# Target Fermi velocity for LiMg (CsCl type): search over the pressure

This page records a search for the pressure that gives LiMg (CsCl type) a Fermi velocity of 9.303 ×10⁵ m/s, within 0.010 ×10⁵ m/s. All runs were made with PBE in FLEUR. Runs may be carried out at 0, 1.5, 3 and 6 GPa, and at no other settings.

A starting run at 0 GPa yields 9.187 ×10⁵ m/s. Too low a value was returned by the first run, made at an extreme setting. This left settings on a single side, of which 3 GPa was taken next. It gave 9.270 ×10⁵ m/s. The search is continued in the same direction, to 6 GPa. This gives 9.321 ×10⁵ m/s. The search ends without a setting inside the tolerance. Of the two neighbouring settings 3 GPa and 6 GPa, whose results enclose the target of 9.303 ×10⁵ m/s, the closer one is 6 GPa, at 9.321 ×10⁵ m/s. Linear interpolation between them places 9.303 ×10⁵ m/s at about 4.9 GPa.